Search among 8 crystals of space group P6_3/mmc for a density of 9.31 g/cm³ within 0.30 g/cm³, calculating one candidate at a time with SevenNet-0 in SevenNet.

Known mean atomic mass of the candidates:

```
candidate  mean atomic mass (u)
Ag2AuSn3                 128.14
Zn2In2O5                  48.93
ScTlS2                    78.36
NiRe3                    154.33
Ta3Sn                    165.39
VMo2N                     64.21
LiTaSe2                   86.46
NbCo3                     67.43
```

For crystals of space group P6_3/mmc, earlier results link a higher mean atomic mass mostly to a higher density, which guides the next choice.

Beginning with NiRe3, the result is 18.41 g/cm³.

To bring the result down, VMo2N was tried, having a lower mean atomic mass of 64.21 u. It gives 8.55 g/cm³.

The last two results, joined by a straight line, reach the target at a mean atomic mass of approximately 71.16 u. The next candidate is therefore NbCo3 (67.43 u), giving 9.26 g/cm³.

This crystal meets the target of 9.31 g/cm³ within tolerance. Search ends.